Si3N4 (Fd-3m): setting the mean nearest-neighbour distance by share of Si replaced by Ge

For Si3N4 (Fd-3m), the question is which share of Si replaced by Ge gives a mean nearest-neighbour distance of 1.917 Å, to within 0.006 Å. It is answered with MACE-MPA-0 calculations in MACE 0.3.16. Calculations are restricted to 0, 16.7, 50, 83.3 and 100 %, with no values in between.

A first run at 50 % yields 1.894 Å.

This lies below the target, and one point gives no direction. A second run at 83.3 % returns 1.921 Å.

This is within the tolerance, so the search ends.